Which of these 8 films with (110) faces that contain nitrogen has a band gap of 1.571 eV, to within 0.060 eV? We work through them one at a time with LDA in CP2K.

From earlier calculations we already know the mean nearest-neighbour distance of every candidate. Here they are:

```
candidate      crystal structure    film  mean nearest-neighbour distance (Å)
TiN(110)               rock salt   9.0 Å                                 2.02
V2CN(110)                 P4/mmm   6.2 Å                                 1.97
InN(110)             zinc blende   5.4 Å                                 2.08
GaN(110)             zinc blende   9.7 Å                                 1.90
ZrN(110)               rock salt  11.4 Å                                 2.19
Ga3AsN2(110)              Cmc2_1  10.3 Å                                 2.00
ZrAlMoN3(110)               I4mm   6.5 Å                                 2.01
AlN(110)             zinc blende   4.7 Å                                 1.80
```

Earlier results tell us that for films with (110) faces that contain nitrogen, the band gap is mostly smaller when the mean nearest-neighbour distance is larger. That guides the choice here.

Our first calculation is for Ga3AsN2(110): 1.196 eV.

Below target, so we go to V2CN(110), whose mean nearest-neighbour distance is smaller at 1.97 Å. Result: 0.000 eV.

The value for V2CN(110) moved the wrong way, which shows that the mean nearest-neighbour distance is not the whole story. We keep going. To bring the value up we choose a smaller mean nearest-neighbour distance: AlN(110) has 1.80 Å and gives 1.727 eV.

To bring the value down we choose a larger mean nearest-neighbour distance: GaN(110) has 1.90 Å and gives 1.609 eV.

That is within the tolerance, so this is the crystal we were looking for.